We have 9 crystals of four elements. We want one with a maximum zone-centre phonon frequency without LO shift of 226.19 cm⁻¹, give or take 20.00 cm⁻¹. Each candidate is calculated separately with PET-OMat-S in UPET 0.3.1. The mean atomic mass is available for all candidates. Here are the values:

```
candidate,structure,mean atomic mass (u)
Ni2Pt2WMo3,Pmm2,122.4
Be2Cd3TeS4,I-4m2,61.1
Si4GeSn2C,Pm,54.3
MnGaPtOs,F-43m,127.5
MgZnTeSe,Pmm2,74.1
LiCdAsO4,I-4,36.9
Ni5IrWMo,Amm2,95.7
LaTiBi2O6,R3,70.1
Mn3Ga2Co6Sb,P-3m1,65.0
```

For crystals of four elements, a higher mean atomic mass mostly goes with a lower maximum zone-centre phonon frequency without LO shift. That is what earlier results show. So it guides which candidate we pick. The search begins with Mn3Ga2Co6Sb. Its maximum zone-centre phonon frequency without LO shift is 265.53 cm⁻¹. Too high. We move to LaTiBi2O6, whose mean atomic mass is higher at 70.1 u. That gives 629.77 cm⁻¹. With LaTiBi2O6, we got further from the target. The rule of thumb did not hold here. The mean atomic mass clearly is not the whole story. With the last result too high, Ni2Pt2WMo3 is chosen next for its higher mean atomic mass of 122.4 u. Its calculation gives 234.23 cm⁻¹. This is close enough to 226.19 cm⁻¹. So this crystal is the one we wanted.